## Locating a wanted Grüneisen parameter among crystals of space group P4/mmm

To find a Grüneisen parameter of 2.415, within 0.030, among 13 crystals of space group P4/mmm, we evaluate the candidates one at a time with PBEsol in Quantum ESPRESSO 7.5.

The table below collects the bulk modulus of every candidate, taken from earlier calculations.

| candidate | bulk modulus (GPa) |
|---|---|
| SrLa | 20.2 |
| IrRu | 369.9 |
| Mg4SiGe | 54.5 |
| LaScAs2 | 76.0 |
| HfNbC2 | 287.3 |
| SrCaF4 | 79.2 |
| SrCaTe2 | 38.0 |
| AlCuIr2 | 258.6 |
| Sc2SeS | 100.2 |
| Rb2IBr | 12.2 |
| ZrHfB2 | 176.2 |
| ScTiN2 | 254.3 |
| Ba2TeS | 38.0 |

Earlier results indicate that, within crystals of space group P4/mmm, the Grüneisen parameter is mostly larger where the bulk modulus is higher. This trend guides the selection.

For the first candidate, Sc2SeS, the calculation gives 2.019.

The value lies below the target, and ZrHfB2, with a higher bulk modulus of 176.2 GPa, comes next. The calculation yields 1.264.

Against expectation, ZrHfB2 lands further from the target. The bulk modulus alone does not govern the result, so we keep searching. Since the value is too low, the search moves to HfNbC2, whose bulk modulus is higher at 287.3 GPa. Its result is 1.792.

That is too low, so the next candidate has a higher bulk modulus: IrRu, at 369.9 GPa. It gives 2.408.

At 2.408, IrRu lies close enough to 2.415, and four runs complete the search.